Calculations with MACE-MPA-0 in MACE 0.3.16 were used to find the share of Si replaced by Ge that brings the volume per atom of Si2N2O (Cmc2_1) to 13.764 Å³ within 0.100 Å³. Within this data set, the setting takes the values 0, 25, 50, 75 and 100 % only.

Starting at 0 %, the calculation gives 12.196 Å³. An end setting was used first and its value is too low. Only one side is left to search, and 25 % comes next, with 12.674 Å³. Drawing a straight line through the last two points places the target at about 82 %. The run at 75 %, the nearest available setting, gives 13.707 Å³. This meets the target within the tolerance, so the search terminates.

The following table lists all runs in chronological order.

```json
[
  {"share replaced (%)": 0, "volume per atom (Å³)": 12.196},
  {"share replaced (%)": 25, "volume per atom (Å³)": 12.674},
  {"share replaced (%)": 75, "volume per atom (Å³)": 13.707}
]
```